# C-axis Drude plasma energy screening across elemental crystals

Target: c-axis Drude plasma energy equal to 8.936 eV within 0.200 eV, among 9 elemental crystals. Method WC, code SIESTA, one candidate per run. For reference, here is the volume per atom of every candidate, taken from earlier calculations:

| candidate | structure | volume per atom (Å³) |
|---|---|---|
| Sn | I4_1/amd | 27.528 |
| Zn | hcp | 13.472 |
| Li | bcc | 20.097 |
| Cd | hcp | 20.516 |
| Mg | hcp | 22.530 |
| Al | hcp | 16.277 |
| In | I4/mmm | 26.234 |
| Ag | hcp | 16.899 |
| Na | bcc | 36.433 |

In elemental crystals, the volume per atom and c-axis Drude plasma energy have mostly moved in opposite directions in earlier results: a larger volume per atom, a lower c-axis Drude plasma energy. That is used to pick the next candidate.

Ag first: 9.149 eV. Too high, so next a crystal with a larger volume per atom: Cd (20.516 Å³), which gives 8.885 eV. This crystal meets the target within the tolerance. Total: two runs.